# Adjustment of strain along [0001] under uniaxial stress to meet a volume per atom specification for SiO2 (P6_3/mmc)

Question: at which strain along [0001] under uniaxial stress does the volume per atom of SiO2 (P6_3/mmc) reach 17.078 Å³, within 0.009 Å³? Calculations with PET-OMAD-S in UPET 0.3.1 are used to answer it. Runs are available only at -0.8, 0, +0.8 and +1.6 %.

Starting at 0 % yields 17.136 Å³.
At this stage the value is too high. Given that stretching a crystal usually gives it more volume, -0.8 % is the setting to try. It returns 17.074 Å³.
Since this is within tolerance, the search ends after two runs.